We search for the strain along [110] under uniaxial stress that brings the volume per atom of LiZr4CuSb6 (I-42m) to 22.319 Å³, allowing 0.010 Å³, using vdW-DF-cx in SIESTA 5.4.2. We can run the calculation at -3, -2, -1 and 0 %, but not at any other setting.

The first run, at 0 %, gives 22.390 Å³. So far the result is too high. It is known that stretching a crystal usually gives it more volume. This points to -1 % as the next setting, which yields 22.324 Å³. That meets the target of 22.319 Å³ within the tolerance. The search ends after two runs.